The aim is a lattice parameter c of 6.57 Å for HfSnSe2S2 (Pm), within 0.01 Å, and the setting to vary is the pressure. Each run is a rev-vdW-DF2 calculation in CP2K. The runs I have available cover 0, 1, 2, 3 and 4 GPa and nothing in between.

My first calculation is at 0 GPa. It gives 6.61 Å. The value so far is too high. Since pressure usually shortens the lattice parameters, I move to 1 GPa, which gives 6.57 Å. That meets the target 6.57 Å within the tolerance, and I stop.